# On the choice of strain along [11-20] under uniaxial stress for a given volume per atom of ZnO (wurtzite)

The question addressed is which strain along [11-20] under uniaxial stress brings the volume per atom of ZnO (wurtzite) to 12.295 Å³, within 0.005 Å³. Answers are obtained from PBE+D3 calculations carried out in SIESTA 5.4.2. Within this study, a crystal can be evaluated at -1.5, -0.75, 0, +0.75 and +1.5 % only.

The first run, at 0 %, gives 12.270 Å³. So far the value is too low. It is known that stretching a crystal usually gives it more volume. The search therefore moves to +0.75 %, and the result is 12.294 Å³. With this result inside the tolerance, the search is complete after two runs.